Which of the crystals that contain palladium has the Fermi velocity we want

Among 10 crystals that contain palladium, I searched for one with a Fermi velocity of 10.67 ×10⁵ m/s, within 0.20 ×10⁵ m/s. The calculations used PBEsol in GPAW 26.7.0, one candidate per run. From earlier calculations we have the volume per atom for each candidate:

| candidate | volume per atom (Å³) |
|---|---|
| CoPdSeO (R3m) | 13.8 |
| PdRh (P4/mmm) | 14.1 |
| InPd (P3m1) | 18.7 |
| PdRu (P4/mmm) | 13.9 |
| MgPdO2 (R-3m) | 10.4 |
| PdBi (rock salt) | 22.3 |
| FePd2Pt (Heusler) | 14.4 |
| CoPdSi2 (P4/mmm) | 12.2 |
| CdPdO2 (P4/mmm) | 12.2 |
| CuPdSb2 (P-3m1) | 19.6 |

I went by a trend seen in earlier results for crystals that contain palladium. Those with a larger volume per atom mostly have a higher Fermi velocity.

The first candidate is CuPdSb2. Its Fermi velocity comes out as 7.72 ×10⁵ m/s. The value is too low. Next came PdBi, with a larger volume per atom of 22.3 Å³. That gives 10.69 ×10⁵ m/s. That matches the target of 10.67 ×10⁵ m/s. The search ends with this crystal, after two runs.